Search over pressure for a wanted density of GaSb (zinc blende)

Calculations with PBEsol in ABINIT 10.8.3 were used to find the pressure at which GaSb (zinc blende) has a density of 5.94 g/cm³, within 0.03 g/cm³. The settings at which runs are possible are limited to 0, 2, 4, 6 and 8 GPa.

A value of 5.57 g/cm³ was obtained from the first run, at 0 GPa.

So far the value is too low. The next setting, 2 GPa, was picked on the side indicated by the fact that pressure raises the density, and it gave 5.78 g/cm³.

A straight line through the last two runs reaches the target at about 3.5 GPa. The nearest available setting, 4 GPa, was run next and gave 5.95 g/cm³.

This agrees with the target of 5.94 g/cm³ within the tolerance. In total, three runs were made.

The table below gives every run mentioned above, in the sequence in which it was carried out.

```
pressure (GPa)  density (g/cm³)
0                          5.57
2                          5.78
4                          5.95
```